This section determines the biaxial strain in the (10-10) plane for which Y2O3 (P-3m1) attains a volume per atom of 12.95 Å³, to within 0.02 Å³, using LDA calculations in CP2K. For this question, the available settings are -2, -1, 0, +1 and +2 %. Runs at any setting in between cannot be made.

At 0 %, the first run gives a value of 12.85 Å³. Stretching a crystal usually gives it more volume, as is known from physics. With the current value too low, this fixes the side on which the next setting lies, and +2 % was therefore run. Its result was 13.07 Å³.

By a linear estimate from the two most recent runs, the target lies at about +0.9 %. The calculation at the nearest available setting, +1 %, gives 12.95 Å³. This is close enough to the target to end the search, which took three runs in total.